Tuning the maximum zone-centre phonon frequency without LO shift of NiSi2 (fluorite) by shear strain between [001] and [110]

The shear strain between [001] and [110] is sought at which NiSi2 (fluorite) has a maximum zone-centre phonon frequency without LO shift of 341.7 cm⁻¹, with a tolerance of 0.8 cm⁻¹. Calculations with PBEsol in Quantum ESPRESSO 7.5 decide the question. Only the settings 0, +1.5, +3 and +4.5 % can be computed.

The first run, at 0 %, gives 331.5 cm⁻¹.

With +3 %, the next run gives 342.0 cm⁻¹. This setting was chosen because the first run, made at the outermost available setting, gave a value below the target, which leaves settings on one side only.

The deviation from 341.7 cm⁻¹ is within the tolerance. The search is complete after two runs.